We look for the pressure that brings the volume per atom of AlIn2SbAs2 (P3m1) to 28.2 Å³, within 0.1 Å³, calculating each setting with r2SCAN in VASP 6.6.1. Only the settings 0, 1, 2 and 3 GPa are available, so the search is limited to these values.

At 2 GPa, the first result is 27.8 Å³.

Our value is too low, and pressure lowers the volume per atom. The search therefore moves to 1 GPa, where we get 28.2 Å³. That is within the tolerance, and the search ends after two runs.